Among 11 crystals that contain aluminium, I looked for one with an electronic permittivity of 9.0, within 0.2, calculating one at a time with LDA in VASP. Here is the minimum direct gap for each candidate, taken from earlier calculations:

```
candidate   structure  minimum direct gap (eV)
La2YAlO6          R-3                      4.3
Sc2Al3GaN6       P3m1                      1.8
YAlO3            R-3c                      5.1
AlBN2           P-4m2                      3.0
AlInO3            R32                      3.0
TaAlSi2O8       I-4m2                      4.4
YAl3O6             R3                      5.2
AlGaAsP          Pmm2                      1.3
Al2CS            P3m1                      2.3
AlAs         wurtzite                      1.7
ScAlN2          P-6m2                      1.9
```

To choose, I relied on what earlier results show for crystals that contain aluminium: where the minimum direct gap is larger, the electronic permittivity is mostly lower.

1. First up was ScAlN2, with a result of 6.3.
2. Too low, so I picked AlGaAsP, whose minimum direct gap of 1.3 eV is smaller. Its result was 10.4.
3. Going by a straight line through the last two results, a minimum direct gap of about 1.5 eV should hit the target. That made AlAs, with 1.7 eV, the next choice, and it gave 9.5.
4. Drawing a straight line through the last two points suggests a minimum direct gap of roughly 1.9 eV. The closest remaining candidate is Sc2Al3GaN6, at 1.8 eV, which gave 7.5.

The search has come to an end without a match. Going by the results so far and the rule that guided the search, the crystal we want should have a minimum direct gap between 1.7 eV and 1.8 eV, but none of the untried candidates falls in that range. The closest I got was AlAs, at 9.5.